### Selecting one of the crystals of space group R3m by its minimum direct gap

Among 11 crystals of space group R3m, we look for one with a minimum direct gap of 0.87 eV within 0.08 eV. The minimum direct gap is calculated for one candidate at a time with PBE+D3(BJ) in VASP 6.6.1. The candidates and their known mean atomic masses are listed below.

```
candidate,mean atomic mass (u)
YAgI2F2,81.43
Bi2Te2S,141.04
ScBiTe2S,108.24
LiYPCl,40.57
AlGaSbAs,73.35
CeZrS2O2,54.58
LiYNCl,36.33
InSbS3,66.55
Al2SbAs,62.66
GaBPN,31.38
InSb3Se3S3,81.32
```

Earlier results for crystals of space group R3m show that those with a higher mean atomic mass mostly have a smaller minimum direct gap. This guides the choice among the candidates.

Candidate 1 is LiYPCl. Its minimum direct gap is 2.29 eV.

The value lies above the target. The next choice is InSb3Se3S3, with a higher mean atomic mass of 81.32 u. It gives 0.19 eV.

A linear estimate gives a mean atomic mass of about 68.12 u. Among the remaining candidates, InSbS3 comes closest at 66.55 u. It gives 0.83 eV.

The crystal therefore meets the target. No further candidates were examined.